The question addressed here is which of 15 crystals that contain cadmium has a band gap of 3.23 eV, within 0.10 eV. The band gap is calculated for one candidate at a time with PBE+D3 in VASP. Structural relaxation preceded these calculations and was performed with PBEsol.

Each candidate's mean atomic mass has been determined previously and is shown below.

```
candidate	mean atomic mass (u)
ZnIn4CdO8 (F-43m)	55
ZnCd3Se4O12 (P-1)	46
InCd (Pmmn)	114
ZnCdSe2O6 (P2_1/c)	43
Zn5CdS6 (P3m1)	53
Zn2CdTe2Se (P3m1)	96
Cd4Hg4Te3Se4S (R3m)	124
Al11Cd (Amm2)	34
CdSnO2 (P4/nmm)	66
CdHgTeSe (R3m)	130
CdSeO3 (Pnma)	48
Cd4Hg4TeSe4S3 (R3m)	112
Ba2CdAs2 (Cmc2_1)	107
Cd5TeSe2S2 (I-4m2)	91
Zn2CdHgS4 (Cm)	72
```

Earlier results for crystals that contain cadmium show that those with a higher mean atomic mass mostly have a smaller band gap, and this tendency guides the choice of candidates.

The initial candidate, ZnCdSe2O6, gives a value of 3.40 eV.

Since the value exceeds the target, the search turns to a crystal with a higher mean atomic mass, namely CdSeO3 (48 u). The result is 3.29 eV.

The result matches the target of 3.23 eV, so this crystal is the one sought, found after two runs.